Calculations with RPBE in SIESTA are used to identify which of 12 crystals that contain hafnium has a formation energy of -0.5353 eV/atom, to within 0.1000 eV/atom. They are done one candidate at a time. The table below lists the candidates together with their mean atomic mass, which is already known.

\begin{tabular}{lr}
\hline
candidate & mean atomic mass (u) \\
\hline
Hf2Cu (I4/mmm) & 140.2 \\
KScHf2O6 (Amm2) & 53.7 \\
Hf2Ag (I4/mmm) & 155.0 \\
Hf2Ti2C3N (R-3m) & 62.8 \\
HfSi2O6 (C222) & 36.7 \\
HfTiO4 (C2/m) & 48.4 \\
KHf2BiO6 (Amm2) & 70.1 \\
HfVO4 (P-4m2) & 48.9 \\
LiHf2 (I4/mmm) & 121.3 \\
HfTiCo4Si4 (Cmmm) & 57.4 \\
HfWO5 (Pm) & 63.2 \\
HfTi2N3 (C2/m) & 52.7 \\
\hline
\end{tabular}

Earlier results for crystals that contain hafnium show that those with a higher mean atomic mass mostly have a higher formation energy. This guides the choice of the next candidate.

We begin with HfSi2O6, which gives -2.7328 eV/atom. The result falls short of the target. The next candidate therefore has a higher mean atomic mass: LiHf2 (121.3 u), which gives 0.1476 eV/atom. Too high. We move to a lower mean atomic mass and take KHf2BiO6, whose mean atomic mass is 70.1 u. The result is -2.5688 eV/atom. The search is therefore concluded without a crystal that meets the target of -0.5353 eV/atom. On the evidence collected and by the search rule, the mean atomic mass of the wanted crystal should lie between 70.1 u and 121.3 u. No candidate that has not yet been computed lies in this range. Of the crystals examined, LiHf2 came closest, with 0.1476 eV/atom.